This brief seeks the biaxial strain in the (0001) plane that brings the Fermi velocity of BaAlGe (P-6m2) to 4.62 ×10⁵ m/s within 0.01 ×10⁵ m/s, using PBE in VASP. Calculations are restricted to 0, +0.75, +1.5 and +2.25 %, with no values in between.

At 0 %, the first result is 4.52 ×10⁵ m/s. The first run used a setting at one end of the available range, and its value was too low. Only settings on one side therefore remain, and the next is +1.5 %, which gives 4.62 ×10⁵ m/s. That meets the target of 4.62 ×10⁵ m/s within the tolerance, and the search stops after two runs.